A survey of crystals of three elements for a prescribed effective hole mass

Among 10 crystals of three elements, a crystal is sought with an effective hole mass of 1.57 mₑ, within a tolerance of 0.05 mₑ. The effective hole mass of each candidate is calculated in turn with PBEsol, using SIESTA 5.4.2. The structures used here are those obtained from a previous relaxation with r2SCAN. The candidates, together with their minimum direct gaps from earlier calculations, are listed below.

```
candidate  structure  minimum direct gap (eV)
LaNbO4          Cmmm                    2.271
Ca3SiSe         Imma                    0.429
GaAl3N4           Cm                    3.589
Sc2InN3        P-3m1                    1.433
HfSi3O8         P3m1                    4.939
Sr3Hf2O7      I4/mmm                    3.785
TaAgN2          R-3m                    1.187
Si4Ge5Sn         I-4                    1.204
Mg6ZnO7         R-3m                    3.565
Si3SnO8         Cmmm                    3.248
```

Previous results for crystals of three elements indicate that the effective hole mass is mostly larger where the minimum direct gap is larger. This relation informs the selection. For GaAl3N4, the first candidate, the calculation yields 0.60 mₑ. To raise the result, the search moves to a larger minimum direct gap, selecting HfSi3O8 (4.939 eV). The value obtained is 1.57 mₑ. After two runs, HfSi3O8 is found to meet the target, with 1.57 mₑ.